Target: substitution energy of 1.923 eV, tolerance 0.100 eV. Candidates: 10 carbon-doped crystals. Method: r2SCAN. Program: VASP. Calculations are made one candidate at a time.

Earlier calculations give the following values of change in volume per atom for the candidates.

| candidate | crystal structure | defect | change in volume (%) |
|---|---|---|---|
| SiGe5N8 | Pm | C-doped, cell of 28 atoms | 1.33 |
| Au2P3 | C2/m | C-doped, cell of 30 atoms | -2.58 |
| TaNb3N4 | Cm | C-doped, cell of 24 atoms | 0.38 |
| Sc5AlN6 | P2/m | C-doped, cell of 24 atoms | 1.03 |
| Si5Ge2 | Imm2 | C-doped, cell of 28 atoms | -4.76 |
| GaAs | wurtzite | C-doped, cell of 36 atoms | -3.32 |
| AlBN2 | Pm | C-doped, cell of 32 atoms | 1.96 |
| Ca3LiMgB3N6 | R-3m | C-doped, cell of 28 atoms | 1.41 |
| SiGe7 | Amm2 | C-doped, cell of 32 atoms | -3.76 |
| TaWN2 | P-6m2 | C-doped, cell of 36 atoms | 0.16 |

Earlier results for carbon-doped crystals show that those with a larger change in volume per atom mostly have a higher substitution energy. This guides the choice of candidates.

1. Starting with C-doped SiGe5N8, the calculation yields a substitution energy of 2.851 eV.
2. Above target. Selecting a smaller change in volume per atom: C-doped TaNb3N4, change in volume per atom 0.38 %, result 1.944 eV.

This is the crystal that was looked for. No further candidates are examined.